Setting the volume per atom of HfTiGe2 (Amm2) through adjustment of the biaxial strain in the (001) plane

The question addressed here is which biaxial strain in the (001) plane gives HfTiGe2 (Amm2) a volume per atom of 17.038 Å³, to within 0.010 Å³. Runs are carried out with PBEsol in Quantum ESPRESSO. Only the settings 0, +1, +2 and +3 % are available for these runs.

Run one is made at 0 % and gives 16.913 Å³.
The value so far is too low. Since stretching a crystal usually gives it more volume, the next setting lies on the side this indicates, and +1 % gives 17.043 Å³.
The result is within tolerance, which concludes the search.
If the runs are interpolated, 17.038 Å³ itself would be reached at about +0.96 %.